In this example, the question is at which biaxial strain in the (100) plane the volume per atom of Ba2TaGaO6 (P4/mmm) reaches 13.53 Å³, within 0.03 Å³. To answer it, we run calculations with PBEsol in the unnamed code. For this question, the allowed settings are -1.2, 0, +1.2 and +2.4 %. A run at any other setting is not possible.

Starting at −1.2 %, the result is 12.88 Å³.

So far the value is too low. Since stretching a crystal usually gives it more volume, the next setting should lie on the side this points to, so we try +1.2 %. It gives 13.32 Å³.

From the last two runs, a linear estimate puts the target at roughly +2.3 %. We take +2.4 %, the nearest available setting, and obtain 13.55 Å³.

We are now within the tolerance, which ends the search after three runs.

All of the runs discussed so far are collected in the following table, from first to last.

\begin{tabular}{lr}
\hline
strain (\%) & volume per atom (Å³) \\
\hline
-1.2 & 12.88 \\
1.2 & 13.32 \\
2.4 & 13.55 \\
\hline
\end{tabular}